The share of Hf replaced by Nb at which HfC (rock salt) reaches the Grüneisen parameter I was after

For HfC (rock salt), I searched for the share of Hf replaced by Nb that sets its Grüneisen parameter to 1.807, within 0.020, using PET-OMAD-S in UPET 0.3.1. I could only run the calculations at 0, 25, 50, 75 and 100 %, so the answer has to come from those settings.

At 25 %, the result is 1.757. Too low, but a single run does not show which way the value moves. A second run at 0 % gives 1.740. Drawing a straight line through the last two results, I expect the target near 99 %. I ran the closest available setting, 100 %, and got 2.407. Since 25 % and 100 % bracket the target, the next run is at 75 %, in between. It gives 1.875. The target lies between the results at 25 % and 75 %, so I tried 50 %, which lies between them. It gives 1.807. That result lies within the tolerance, so five runs were all it took.